Calculations with the unnamed code at the PBEsol level are applied to 10 films that contain vanadium, one at a time, to find a crystal whose density of states near the Fermi level is 0.81 states/eV per atom within 0.02 states/eV per atom.

Earlier calculations provide the mean nearest-neighbour distance for every candidate, as summarised below.

```
candidate       crystal structure                   film  mean nearest-neighbour distance (Å)
VCrAs2(010)                Pmc2_1                  6.2 Å                                 2.35
VRh8(100)                  I4/mmm                  8.0 Å                                 2.56
VCoB2(100)                  I-4m2                  4.4 Å                                 1.92
VNiPt(110)                   Pmmm                  6.4 Å                                 2.49
VNi2(100)                    Immm                  7.5 Å                                 2.38
VRu(110)                CsCl type                 16.8 Å                                 2.52
Ti8V4C3O3(110)                  –  7 Å, V at the surface                                 2.04
VMoN2(10-10)                P-3m1                  7.2 Å                                 2.01
V2AlC(10-10)             P6_3/mmc                  7.5 Å                                 2.14
Sr2VO4(001)                I4/mmm                  6.3 Å                                 2.12
```

Among films that contain vanadium, earlier results indicate that a larger mean nearest-neighbour distance mostly goes together with a higher density of states near the Fermi level, which served as a guide in selecting the next candidate.

1. The first calculation, for VRu(110), returns 1.39 states/eV per atom.
2. The value lies above the target, which points to a candidate whose mean nearest-neighbour distance is smaller. For Ti8V4C3O3(110), with 2.04 Å, the result is 0.75 states/eV per atom.
3. A straight line through the last two points indicates a mean nearest-neighbour distance of about 2.08 Å, and Sr2VO4(001), whose mean nearest-neighbour distance of 2.12 Å is the nearest among the rest, returns 0.39 states/eV per atom.
4. With Sr2VO4(001) the search moves away from the target, which indicates that the mean nearest-neighbour distance alone does not decide the outcome. Since the target is undershot, the next candidate is VNiPt(110), whose mean nearest-neighbour distance is larger at 2.49 Å, and it returns 0.81 states/eV per atom.

As this result meets the target within the tolerance, this crystal is the one being looked for, and the search was complete after four runs.